The aim here is to find the pressure at which K3Sb (P6_3/mmc) has a minimum direct gap of 0.56 eV, give or take 0.02 eV. Each run uses PBE in FLEUR MaX-R8.1. The geometries come from an earlier relaxation with r2SCAN. For this, the options are 0, 1, 2 and 4 GPa, with nothing outside that list.

At 0 GPa, the first result is 0.45 eV.

Run one used an extreme setting, and its value was too low. That leaves settings on one side only, and 1 GPa comes next, giving 0.57 eV. Close enough to 0.56 eV, so no further runs are needed.